Calculations with PBEsol in GPAW were used to find the biaxial strain in the (0001) plane at which CuCl (wurtzite) has a minimum direct gap of 0.57 eV, within 0.01 eV. No runs can be made at settings other than -3, -1.5, 0, +1.5 and +3 %.

A value of 0.61 eV was obtained from the first run, at -1.5 %. Too high a value was obtained, and one run does not show which way to go. A second run at -3 % gave 0.67 eV. From a straight line through the last two runs, the target is expected at about -0.5 %. The closest available setting is 0 %, and it gave 0.56 eV. The tolerance is met by this value, so the search was concluded.